Picking from crystals that contain indium by volume per atom

Candidates are 13 crystals that contain indium. Want volume per atom at 14.3 Å³, within 0.6 Å³. PBE in VASP 6.6.1, one at a time.

Mean atomic mass is already known for every candidate. Listed below.

```
candidate	structure	mean atomic mass (u)
InSb	CsCl type	118.29
InF7	Fm-3m	30.98
In2O3	R-3c	55.53
InBiSe2	P4/mmm	120.44
AlIn3	I4/mmm	92.86
Al3InAs4	P-43m	61.93
In3PS3	P6mm	67.37
InAg2F5	P6/mmm	53.19
GaIn	P4/mmm	92.27
ZrIn2S2	P-3m1	77.00
ZnIn2	cubic Laves	98.34
Al3InN4	P-4m2	31.47
InO2	P4_2/nnm	48.94
```

Earlier results on crystals that contain indium: mean atomic mass and volume per atom mostly rise together. A higher mean atomic mass usually means a larger volume per atom. This guides which candidate to try. Started with Al3InAs4. Got 24.9 Å³. Over target, so lower mean atomic mass next. Candidate InF7, mean atomic mass 30.98 u. Result: 10.1 Å³. From the last two results, a straight line points to a mean atomic mass of about 39.76 u. Ran Al3InN4 (31.47 u): 11.8 Å³. This is below the target, so a crystal with a higher mean atomic mass is next: InAg2F5, with 53.19 u. It gives 14.5 Å³. That matches the target of 14.3 Å³. This is the crystal we looked for.